### Finding the thickness of a film with (010) faces at which FeCoNi (Imm2) attains a chosen mean nearest-neighbour distance

At what thickness of a film with (010) faces does FeCoNi (Imm2) reach a mean nearest-neighbour distance of 2.4705 Å, within 0.0008 Å? I addressed this with a series of EAM calculations in LAMMPS. Calculations can be carried out only at the following settings: 3.5, 5.3, 7 and 8.8 Å.

My first run used 7 Å and gave a value of 2.4805 Å.

The result is too high, but one point cannot show the direction of change, so I added a run at 3.5 Å. This gave 2.4682 Å.

With the target enclosed by the runs at 3.5 Å and 7 Å, the next calculation used 5.3 Å and yielded 2.4705 Å.

The result agrees with the target within the tolerance, and the search was complete after three runs.

Below, each of the runs described above appears in the order in which I performed it.

| thickness (Å) | mean nearest-neighbour distance (Å) |
|---|---|
| 7 | 2.4805 |
| 3.5 | 2.4682 |
| 5.3 | 2.4705 |